### A target minimum direct gap among crystals with the rock-salt structure

The candidates are 12 crystals with the rock-salt structure. The goal is a minimum direct gap of 3.68 eV, within 0.20 eV. Each candidate is calculated separately with r2SCAN+rVV10 in VASP. The structures used here come from a prior relaxation with PBEsol. The mean atomic mass of every candidate is already known and is listed below.

```json
[
  {"candidate": "BN", "mean atomic mass (u)": 12},
  {"candidate": "PbSe", "mean atomic mass (u)": 143},
  {"candidate": "KF", "mean atomic mass (u)": 29},
  {"candidate": "ScN", "mean atomic mass (u)": 29},
  {"candidate": "PbS", "mean atomic mass (u)": 120},
  {"candidate": "PbTe", "mean atomic mass (u)": 167},
  {"candidate": "SrO", "mean atomic mass (u)": 52},
  {"candidate": "CsCl", "mean atomic mass (u)": 84},
  {"candidate": "RbH", "mean atomic mass (u)": 43},
  {"candidate": "GaN", "mean atomic mass (u)": 42},
  {"candidate": "AgCl", "mean atomic mass (u)": 72},
  {"candidate": "MgO", "mean atomic mass (u)": 20}
]
```

The choice of candidates is guided by earlier results for crystals with the rock-salt structure. In these, the minimum direct gap is mostly smaller when the mean atomic mass is higher.

1. The first candidate is MgO. Its minimum direct gap comes out as 5.58 eV.
2. The target is lower than this result. The next choice is SrO, whose mean atomic mass is higher, at 52 u. It gives 3.78 eV.

The target of 3.68 eV is met by this crystal. The search stops after two runs.